The task is to find, among 9 crystals that contain nitrogen, one whose minimum direct gap is 0.463 eV, within 0.100 eV. I calculate candidates one by one with revPBE+D3(BJ) in CP2K 2026.2. For the structures, I rely on relaxations done with PBE before the present calculations. For each candidate, the mean atomic mass is already known. The table gives it.

| candidate | structure | mean atomic mass (u) |
|---|---|---|
| AlGaIn3N5 | Cm | 51.12 |
| AlGaIn2N4 | Cm | 47.80 |
| AlGa5N6 | Cm | 38.30 |
| InAlN2 | P3m1 | 42.45 |
| Si2GeSn3N8 | Pm | 42.64 |
| Si3N4 | P6_3/m | 20.04 |
| Al2GaN3 | P6_3mc | 27.62 |
| Si3N4 | P31c | 20.04 |
| Ga3InN4 | Cm | 47.50 |

Among crystals that contain nitrogen, a higher mean atomic mass mostly goes with a smaller minimum direct gap, according to earlier results. That guides which candidate I try. For Al2GaN3, the first candidate, the minimum direct gap comes out at 3.055 eV. Too high, so I move to a higher mean atomic mass. AlGaIn2N4 has 47.80 u and comes out at 0.807 eV. A straight line through the last two results puts the target at a mean atomic mass of about 50.89 u. Of the crystals left, AlGaIn3N5 comes nearest (51.12 u), and it gives 0.402 eV. This lies within the tolerance, so the search ends with this crystal after three runs.